**Tuning the density of Li2O (antifluorite) by biaxial strain in the (001) plane**

Using CP2K with PBE, we searched for the biaxial strain in the (001) plane that brought the density of Li2O (antifluorite) to 1.901 g/cm³, within a tolerance of 0.006 g/cm³. Only the settings 0, +1.2, +2.4 and +3.6 % were available for the calculations.

A first calculation was performed at 0 % and yielded 1.988 g/cm³. The next step followed from the fact that stretching a crystal usually lowers its density. Given that the value so far was too high, +2.4 % was evaluated and produced 1.901 g/cm³. The result was accordingly accepted as matching the target of 1.901 g/cm³, and the search was stopped.